Among 11 films with (010) faces that contain oxygen, I wanted to find one with an ionisation energy of 4.889 eV, allowing 0.200 eV. Rather than calculating all of them, I computed the ionisation energy with r2SCAN in the unnamed plane-wave code for one candidate after another. The table below gives the mean nearest-neighbour distance for each candidate, as obtained in earlier calculations.

```
candidate        crystal structure    film  mean nearest-neighbour distance (Å)
Cs2CuAuO2(010)                C2/m   8.7 Å                                 2.22
LaTaO4(010)                   C2/c   5.7 Å                                 1.93
Al2SiGeO7(010)                  Cm  11.8 Å                                 1.71
HfNbO4(010)                   Pmmn   7.2 Å                                 2.00
Nb2O5(010)                    Pmmn  12.9 Å                                 1.86
La3LuO6(010)                    Cm   3.8 Å                                 2.20
Na2LiRh3O6(010)               C2/m  14.1 Å                                 2.08
Y2Hf2O7(010)                  C2/m   4.7 Å                                 2.00
MgZnO2(010)                   C2/m   7.5 Å                                 2.03
Zn2SiO4(010)                  Pbam   4.7 Å                                 1.81
Ba3MoO6(010)                  C2/m   6.0 Å                                 2.11
```

For films with (010) faces that contain oxygen, previous results indicate that the ionisation energy is mostly lower when the mean nearest-neighbour distance is larger. This tells me which candidate to take next. For La3LuO6(010), the first candidate, I obtain 4.329 eV. The result is below the target. Moving to a smaller mean nearest-neighbour distance, I took Na2LiRh3O6(010), at 2.08 Å, which gives 3.615 eV. Against the tendency I had assumed, Na2LiRh3O6(010) moves the value away from the target. This shows that the mean nearest-neighbour distance does not determine everything. The search continues. As the value is too low, I went on to LaTaO4(010), whose mean nearest-neighbour distance of 1.93 Å is smaller. The calculation gives 7.060 eV. The straight line through the previous two points meets the target at a mean nearest-neighbour distance near 2.02 Å. I chose MgZnO2(010), at 2.03 Å, as the nearest remaining candidate and found 4.912 eV. With this, I have found the crystal sought. The search took four runs.